## Band gap among crystals that contain cadmium

We look among 12 crystals that contain cadmium for one with a band gap of 1.423 eV, within 0.070 eV. Each candidate is calculated separately with HSE06 in VASP 6.6.1. The structures used here were not relaxed with the same method: they had been relaxed with r2SCAN beforehand.

For each candidate we already have the mean atomic mass, which is shown here.

| candidate | structure | mean atomic mass (u) |
|---|---|---|
| Cd4Bi6ICl | C2 | 155.49 |
| Cd3TeSe2 | Cmc2_1 | 103.80 |
| CdSiSbN | P3m1 | 69.07 |
| Mg2CdN2 | P-3m1 | 37.81 |
| Cd4TeSe3 | P-43m | 101.77 |
| Cd2PbSe3 | P3m1 | 111.49 |
| CdHgP4 | F222 | 72.82 |
| Zn2Cd2SeS3 | P3m1 | 66.34 |
| Cd2SiGeP4 | I-4 | 56.18 |
| Zn2CdHg3Te6 | P3m1 | 134.21 |
| Sc4ZnCdO8 | F-43m | 34.69 |
| Cd5HgTe3S3 | P3m1 | 103.47 |

In earlier work on crystals that contain cadmium, crystals with a higher mean atomic mass mostly had a smaller band gap. We rely on this trend, within crystals that contain cadmium, to pick the next candidate.

For CdSiSbN, the first crystal we calculate, the band gap is 0.324 eV. With the value too low, the next choice is Mg2CdN2, which has a lower mean atomic mass of 37.81 u and gives 1.456 eV. So this is the crystal we were looking for.